### Step by step: screening crystals of space group P4/mmm for their Debye temperature

Using SevenNet-l3i5 in SevenNet, we calculate the Debye temperature of one candidate at a time, looking among 11 crystals of space group P4/mmm for one that gives 213.9 K within 10.0 K. Before we start, it helps to look at the volume per atom of each candidate, which is known from earlier calculations.

| candidate | volume per atom (Å³) |
|---|---|
| Ni5Pd2Pt | 12.83 |
| Ho2ZnPd | 21.98 |
| NiIr | 12.69 |
| BaCaRu2O6 | 12.72 |
| Ba2ScTaO6 | 14.46 |
| KLaNb2O6 | 13.63 |
| GaAlSb2 | 23.84 |
| Ba6GaBiO2 | 34.00 |
| Ba2TiPbO6 | 14.81 |
| Sr2ZrRuO6 | 13.64 |
| HfTaC2 | 11.85 |

For crystals of space group P4/mmm, earlier results suggest that a larger volume per atom usually goes with a lower Debye temperature. This helps us decide which candidate to try.

We start with Ni5Pd2Pt. The calculation gives 334.2 K.

To bring the value down toward the target, we try Ba2TiPbO6, with a larger volume per atom of 14.81 Å³. The result is 443.8 K.

The result for Ba2TiPbO6 moved away from the target, against the rule of thumb. So the volume per atom is not all that counts, and we go on with the search. We are above the target, so we go to GaAlSb2, whose volume per atom of 23.84 Å³ is larger. This gives 216.8 K.

This crystal matches the target closely enough, and the search is complete.